At which share of Pb replaced by Sr does the volume per atom of PbS (rock salt) come to 26.678 Å³, to within 0.050 Å³? Calculations with PBEsol in VASP are used to find out. Only the settings 0, 25, 50, 75 and 100 % can be run.

The search starts at 50 %, with a result of 26.151 Å³.

The value is too low, and the direction of change is not yet known, so a second run is made at 0 %, giving 25.697 Å³.

Since the step increased the deviation, the setting is moved to the other side, to 75 %, giving 26.402 Å³.

The result moved toward the target without reaching it, so the setting is taken further to 100 %, giving 26.685 Å³.

This is within the tolerance, and the search ends.

Interpolated between the calculated settings, the point at which the value equals 26.678 Å³ lies at about 99.4 %.